**Which pressure gives CoCuAg2 (Pmm2) the required volume per atom**

We search for the pressure that brings the volume per atom of CoCuAg2 (Pmm2) to 13.1 Å³ within 0.1 Å³, using PBEsol in GPAW 26.7.0. The available runs cover 0, 3, 6, 9 and 12 GPa and no settings in between.

At 0 GPa, the first run yields 14.0 Å³. The current result is too high, and pressure lowers the volume per atom. The search therefore tries 6 GPa next and obtains 13.5 Å³. The straight line through the two latest runs hits the target at about 10.8 GPa. We take 12 GPa, the nearest setting, and obtain 13.1 Å³. This lies within the tolerance around the target of 13.1 Å³, so the search stops after three runs.